Target: a band gap of 2.13 eV, within 0.06 eV, among 9 crystals of space group R3m. Each candidate is calculated with mBJ in VASP, one after the other. The crystal structures were relaxed beforehand with a different method, PBE. The mean atomic mass of each candidate is already known and is listed below.

```
candidate  mean atomic mass (u)
InAlN2                     42.5
Al2AsP                     40.0
In2AsP                     83.9
ZnCdTeSe                   96.1
Al2BiAs                    84.5
AlInP2                     50.9
Y2ScInN4                   49.2
Al2O3                      20.4
Ga2AsP                     61.3
```

The choice of candidate follows a trend from earlier results for crystals of space group R3m: where the mean atomic mass is higher, the band gap is mostly smaller. The search starts with InAlN2, which gives 1.34 eV. To raise the result, the search moves to a lower mean atomic mass, choosing Al2AsP (40.0 u). Its result is 2.15 eV. The target is met by Al2AsP, at 2.15 eV, after two runs.